Screening crystals of 5 elements for a given Debye temperature

Which of 11 crystals of 5 elements has a Debye temperature of 172 K, within 10 K? The Debye temperature is calculated with MACE-MPA-0 in MACE 0.3.16, one candidate at a time.

Each candidate's mean nearest-neighbour distance is known from earlier calculations and appears in the following table.

| candidate | structure | mean nearest-neighbour distance (Å) |
|---|---|---|
| Ba4ZrHf2TiO12 | P4/mmm | 2.23 |
| Cs2Y2Hg2Se5S | Amm2 | 2.84 |
| HfTiSiGeO8 | I-4m2 | 1.76 |
| Sr2MgNb2PbO9 | P-3m1 | 2.17 |
| SrTiSnPbO6 | P4_2/mmc | 2.16 |
| BaSrZrRuO6 | Pmmm | 2.21 |
| Ni2PdPtSi2Ge2 | Pm | 2.37 |
| Li2HgSiTeSe3 | Cc | 2.45 |
| Li16TaNbP8O | R3 | 2.35 |
| NaLi2Ga3Se3S3 | P31m | 2.58 |
| BaTaAlPbO6 | F-43m | 2.15 |

Earlier results for crystals of 5 elements show that those with a larger mean nearest-neighbour distance mostly have a lower Debye temperature, and this guides the choice.

Ni2PdPtSi2Ge2 comes first. Its Debye temperature is 346 K. Since the value is too high, NaLi2Ga3Se3S3 follows, with its larger mean nearest-neighbour distance of 2.58 Å. The result is 275 K. The result is too high. Next is Cs2Y2Hg2Se5S, whose mean nearest-neighbour distance is larger at 2.84 Å, and it gives 168 K. Its result matches the target of 172 K within the tolerance, and the search stops after three runs.